# Picking, from crystals that contain niobium, a crystal with a chosen effective hole mass

Problem: which of 8 crystals that contain niobium has an effective hole mass of 0.61 mₑ, within 0.05 mₑ? The effective hole mass is calculated for one candidate at a time with WC in FLEUR. Structural relaxation was not part of these runs: it had been done before with PBEsol. From earlier calculations we already have the minimum direct gap for every candidate:

```json
[
  {"candidate": "KNbO2 (P6_3/mmc)", "minimum direct gap (eV)": 1.51},
  {"candidate": "NbCu3Se4 (P-43m)", "minimum direct gap (eV)": 1.77},
  {"candidate": "NbAg3Se4 (P-43m)", "minimum direct gap (eV)": 1.78},
  {"candidate": "NbAu3Se4 (P-43m)", "minimum direct gap (eV)": 0.86},
  {"candidate": "NbAu3Te3Se (R3m)", "minimum direct gap (eV)": 1.23},
  {"candidate": "ScNbO4 (Cmmm)", "minimum direct gap (eV)": 2.25},
  {"candidate": "TaNbN2 (Imm2)", "minimum direct gap (eV)": 0.65},
  {"candidate": "LuNbO4 (P-4m2)", "minimum direct gap (eV)": 2.00}
]
```

Earlier results for crystals that contain niobium show that those with a larger minimum direct gap mostly have a larger effective hole mass. This guides the choice of the next candidate.

1. Starting with LuNbO4, the calculation gives an effective hole mass of 1.44 mₑ.
2. Too high, then. Next is NbAu3Te3Se, whose minimum direct gap of 1.23 eV is smaller, and it yields 0.27 mₑ.
3. Drawing a straight line through the last two points suggests a minimum direct gap of roughly 1.45 eV. We take KNbO2, with 1.51 eV, and obtain 0.53 mₑ.
4. By a straight line through the two latest results, the target lies near a minimum direct gap of 1.60 eV. Trying NbCu3Se4 (1.77 eV) gives 0.58 mₑ.

So NbCu3Se4 is the answer, with 0.58 mₑ, found after four runs.